Here we search 10 crystals of space group P3m1 that contain arsenic for a band gap of 0.32 eV, allowing 0.03 eV either way. Every calculation is a PBEsol+D3 run in GPAW, made for one candidate before moving on. It should be borne in mind that the atomic positions and cell shapes come from a prior relaxation with PBE. The table lists the candidates together with their mean atomic masses, which are already known.

| candidate | mean atomic mass (u) |
|---|---|
| AlGaInAs3 | 72.7 |
| Mg2ZnAsP | 44.0 |
| GaAlAs2 | 61.6 |
| AlGa5As6 | 68.8 |
| Al4In2Sb4AsP | 77.5 |
| AlIn2AsP2 | 65.6 |
| Mg2HgAsP | 71.0 |
| Mg2CdAsP | 53.4 |
| Mg2BeAsP | 32.7 |
| Mg2CuAsP | 43.6 |

For crystals of space group P3m1 that contain arsenic, earlier results indicate that the band gap is mostly smaller where the mean atomic mass is higher. We let this steer the search.

Starting with AlIn2AsP2, the calculation gives 0.76 eV.

To bring the value down, we move to Al4In2Sb4AsP, whose mean atomic mass of 77.5 u is higher. Its result is 0.00 eV.

From a linear estimate, a mean atomic mass of about 72.5 u should hit the target. Of the remaining crystals, AlGaInAs3 is closest at 72.7 u, and its result is 0.00 eV.

Since the value is too low, we choose AlGa5As6, with a lower mean atomic mass of 68.8 u, and obtain 0.31 eV.

This crystal is therefore the one we wanted, found after four runs.